The bulk modulus of 14 crystals that contain tantalum is calculated one candidate at a time, with PET-MAD-S 1.6 in UPET, until one comes within 6 GPa of 129 GPa.

Values of formation energy from earlier calculations are available for all candidates and are given below.

```
candidate   structure  formation energy (eV/atom)
Hf3TaNb2C6      P-3m1                      −0.937
TaNb3P4            C2                      −1.084
TaNbMo2As4         Pm                      −0.460
TaSi5Ge4C2         Pm                       0.263
TaMoSiC           R3m                      −0.299
Ta5VC6           C2/m                      −0.706
ZrTaSi2          Cmmm                      −0.359
Ta3VB4             Cm                      −0.866
TaNbCN           P321                      −0.828
ZrTaSi2          Pmmm                      −0.326
TaMo2N3      P6_3/mmc                      −0.708
Ta2WCN2         P-6m2                      −0.734
Ta2NbGe6         C222                      −0.238
TaMo2CN2        P-6m2                      −0.681
```

Among crystals that contain tantalum, earlier calculations indicate that those with a higher formation energy generally have a lower bulk modulus, and the selection was made on this basis.

For the first candidate, Hf3TaNb2C6, the bulk modulus comes out as 249 GPa. The value exceeds the target. The next candidate therefore has a higher formation energy: ZrTaSi2 (Pmmm), at −0.326 eV/atom, which gives 128 GPa. The calculation for ZrTaSi2 (Pmmm) gives 128 GPa, within the tolerance of the target. In total, two runs were made.